The goal is an in-plane stress of 2.41 GPa for HfTiNb2Si4 (Pm), with a tolerance of 0.50 GPa. We vary the biaxial strain in the (100) plane and calculate each case with r2SCAN in VASP. The choice is restricted. Runs are possible at -1.5, -0.75, +0.75 and +1.5 %, and not at values in between.

The search begins at -0.75 %, and this run gives -2.68 GPa.

Here the result is too low. Since more stretching needs more tensile stress, we can tell where to look rather than guess. The next run uses +1.5 %, and it yields 4.87 GPa.

Drawing a straight line through the last two results, we expect the target near +0.77 %. We run at +0.75 %, the closest setting available, and obtain 2.53 GPa.

That is close enough to 2.41 GPa, and we can stop here.

Here are all the runs from this text, set out in order. The first row is the first run made.

\begin{tabular}{lr}
\hline
strain (\%) & in-plane stress (GPa) \\
\hline
-0.75 & -2.68 \\
1.5 & 4.87 \\
0.75 & 2.53 \\
\hline
\end{tabular}